At which biaxial strain in its plane does the band gap of PbI2 (single layer) reach 2.86 eV, within 0.01 eV? We answer this with rSCAN calculations in GPAW. Only the settings -1, -0.5, 0, +0.5 and +1 % are available for runs.

A first run at -0.5 % gives 2.88 eV. That is too high, and one run does not show which way to go, so we try 0 %. It gives 2.86 eV. That is close enough to 2.86 eV, so we stop.